### Target minimum direct gap among crystals of space group P2 that contain oxygen

Among 14 crystals of space group P2 that contain oxygen, we look for one with a minimum direct gap of 4.03 eV within 0.07 eV. The minimum direct gap is calculated for one candidate at a time with PBE in Quantum ESPRESSO. All crystal structures had previously been relaxed using PBEsol. For all candidates, the mean atomic mass is known in advance, as listed below.

| candidate | mean atomic mass (u) |
|---|---|
| SnSiO4 | 35 |
| LaYTaNbO8 | 52 |
| HfSiGeO6 | 42 |
| LuTa2AlO8 | 58 |
| YScTa2O8 | 52 |
| LaLuTa2O8 | 67 |
| HfSiO4 | 45 |
| SiGeSnO6 | 35 |
| LuScTa2O8 | 59 |
| Li6NbAsO8 | 21 |
| Li6BiAsO8 | 28 |
| LuYTa2O8 | 63 |
| HfSiSnO6 | 47 |
| Li6SbAsO8 | 23 |

The choice of candidates is guided by earlier results for crystals of space group P2 that contain oxygen. In these, the minimum direct gap is mostly larger when the mean atomic mass is higher.

The search starts with HfSiSnO6, which gives 3.55 eV.

Since the value is too low, LuTa2AlO8 is taken next for its higher mean atomic mass of 58 u. The result is 4.03 eV.

This crystal meets the target within the tolerance. The search is complete.